Tl6SiGeF14 (Cmmm): setting the mean nearest-neighbour distance by pressure

This entry tracks a search over pressure for Tl6SiGeF14 (Cmmm). The target is a mean nearest-neighbour distance of 2.1041 Å within 0.0030 Å, and each run uses r2SCAN in VASP. Runs can be done at 0, 1.5, 3, 4.5 and 6 GPa only.

First run at 0 GPa: 2.1436 Å. Result too high at this point. It is known that pressure usually brings the atoms closer together. Following that, 1.5 GPa was tried and gave 2.1278 Å. Right direction, too short a step. Moving on to 3 GPa gives 2.1145 Å. Drawing a straight line through the two latest results puts the target at about 4.2 GPa, so 4.5 GPa is used as the nearest available setting. Result: 2.1029 Å. That is within tolerance, so the search stops here.